Here is a search problem. For Sr3MgPtO6 (R-3c), at which strain along [1-100] under uniaxial stress does the transverse strain come to 0.42 % within 0.04 %? The runs use LDA in VASP. Only the settings -1.6, -0.8, +0.8 and +1.6 % are open to us, so we work with these.

As a starting point we take -0.8 %, which gives 0.22 %. With the result too low, we use a piece of physics: a crystal that is stretched in one direction usually shrinks across it. That puts the next setting at -1.6 %, and the calculation gives 0.43 %. That is within the tolerance of the target, so no further runs are needed. For the record, interpolation between the runs puts exactly 0.42 % at roughly -1.562 %.